# Which biaxial strain in the (0001) plane gives Si2Ge3Sn (P3m1) the density we want

The question is at which biaxial strain in the (0001) plane the density of Si2Ge3Sn (P3m1) reaches 4.30 g/cm³, within 0.01 g/cm³. I answered it with GFN1-xTB calculations in tblite. The settings available to me are 0, +1, +2 and +3 %, and nothing in between.

The first run, at 0 %, gives 4.42 g/cm³.

Right now the value is too high. Since stretching a crystal usually lowers its density, I moved to +2 %. The value there is 4.30 g/cm³. That is within the tolerance, so the search stops here.